The question is which biaxial strain in the (0001) plane brings the volume per atom of AlGaAsN (P3m1) to 16.10 Å³, within 0.03 Å³. Calculations with PET-MAD-S 1.6 in UPET answer it. Runs are available only at -2.4, -1.6, -0.8 and 0 %.

The first run, at 0 %, gives 16.50 Å³.

The value is too high. Since stretching a crystal usually gives it more volume, the next setting is -1.6 %, which gives 16.11 Å³.

This is within tolerance. The search ends.